### Locating a chosen maximum zone-centre phonon frequency without LO shift among crystals of space group C2/m that contain lead

We ask which of 10 crystals of space group C2/m that contain lead has a maximum zone-centre phonon frequency without LO shift of 96 cm⁻¹, within 20 cm⁻¹. We compute the maximum zone-centre phonon frequency without LO shift for one candidate at a time with PBEsol in the unnamed code.

Previous calculations provide the bulk modulus for all candidates. The table below collects them.

```
candidate  bulk modulus (GPa)
Sn5PbS6                    60
SiGePb                     54
Pb7Te2S5                   53
Pb5SeS4                    59
Lu2Pb2O7                   97
SnPb3Te4                   45
Sn5PbTe6                   47
SnPb3                      49
Ti3Pb2O8                   95
PbSbS2Br                   32
```

Previous results on crystals of space group C2/m that contain lead indicate that the maximum zone-centre phonon frequency without LO shift is mostly higher where the bulk modulus is higher. The search relies on this trend. We compute Sn5PbTe6 first and obtain 119 cm⁻¹. Since the value is above the target, we try SnPb3Te4, with a lower bulk modulus of 45 GPa. This gives 109 cm⁻¹. With this result inside the tolerance, the search identifies this crystal and stops.